Which biaxial strain in the (001) plane gives Fe3CoB4 (Pm) a density of 7.123 g/cm³, within 0.007 g/cm³? To find out, we calculate the density with PBE in VASP at several settings. Only the settings -2.25, -1.5, -0.75 and 0 % are open to calculation, and no values in between can be tried.

At 0 %, the starting point, the result is 7.073 g/cm³. So far the value is too low. Physics gives a clear hint here: stretching a crystal usually lowers its density. Following that hint, we move to −0.75 % and obtain 7.118 g/cm³. This result lies within the tolerance, which completes the search.